Calculations with r2SCAN in the unnamed plane-wave code are performed on one candidate at a time to find which of 11 crystals that contain selenium has a volume per atom of 28.367 Å³, within 0.500 Å³.

For all candidates the mean atomic mass is available beforehand, as given below.

```
candidate           mean atomic mass (u)
BaSe3 (C2/m)                       93.56
La2SeS (P4/mmm)                    97.21
AlGaHgSe4 (I-4)                    87.60
SnSeO5 (Pnma)                      39.67
Al2HgSe2 (R-3m)                    82.50
CaAl4As4Se (R3m)                   52.67
GaAgSe2 (P3m1)                     83.88
Ta2SeSN2 (P4mm)                    83.49
LiIn2BiSe2 (I-4m2)                100.58
HfTiSe4 (P-4m2)                    90.37
Sn3TeSe2 (C2/c)                   106.95
```

In earlier results for crystals that contain selenium, crystals with a higher mean atomic mass were mostly found to have a larger volume per atom, and this was taken into account in choosing the next candidate.

1. Calculation of LiIn2BiSe2 as the first candidate yields 30.061 Å³.
2. This result is too high, so a crystal with a lower mean atomic mass is taken next: BaSe3, with a mean atomic mass of 93.56 u. It gives 29.569 Å³.
3. The last two results, joined by a straight line, indicate a mean atomic mass of approximately 76.41 u. The candidate closest to this, Al2HgSe2 (82.50 u), gives 28.059 Å³.

The target of 28.367 Å³ is reached within the tolerance, and the search was completed after three runs with this crystal.